Target longitudinal speed of sound within crystals that contain palladium

Target: a longitudinal speed of sound of 3.880 km/s within 0.070 km/s, among 11 crystals that contain palladium. Each candidate is calculated in turn with PET-OMat-S in UPET.

Each candidate with its mean atomic mass, known beforehand:

```
candidate	structure	mean atomic mass (u)
Co2NiPdGe4	Pm	71.7
CuPd3Sn4	P-3m1	107.2
Li2AlPd	F-43m	36.8
PdRuSi4	R-3m	53.3
AgAuPdSn	Pm	132.5
Co2Ni3PdRu2	Pmm2	75.3
PdPtSi	half-Heusler	109.9
Co2AgPd	P2/m	83.0
ZrNi2PdSi4	Pm	53.4
MnFe2Ni5Pd4	Pmmm	73.8
Fe2Pd3Pt3	P4mm	127.0
```

The search is guided by earlier results for crystals that contain palladium: where the mean atomic mass is higher, the longitudinal speed of sound is mostly lower.

First candidate: MnFe2Ni5Pd4, 5.271 km/s. Above the target, so a higher mean atomic mass is tried next. Fe2Pd3Pt3, at 127.0 u, gives 4.351 km/s. The result is too high, which points to a higher mean atomic mass. The next candidate is therefore AgAuPdSn, with a mean atomic mass of 132.5 u, and it gives 3.197 km/s. Search ended without a match after three runs. The results so far and the search rule place the wanted mean atomic mass between 127.0 u and 132.5 u, but no untried candidate falls in that range. Closest result: Fe2Pd3Pt3, with 4.351 km/s.